At which biaxial strain in the (010) plane does Si3Ge3N8 (C2) reach a volume per atom of 10.80 Å³, within 0.01 Å³? PBE calculations in VASP answer this. Only the settings 0, +0.75, +1.5 and +2.25 % are available for runs.

A first run at 0 % yields 10.65 Å³. Value too low. Since stretching a crystal usually gives it more volume, next: +1.5 %, giving 10.80 Å³. This lies within the tolerance. Done after two runs.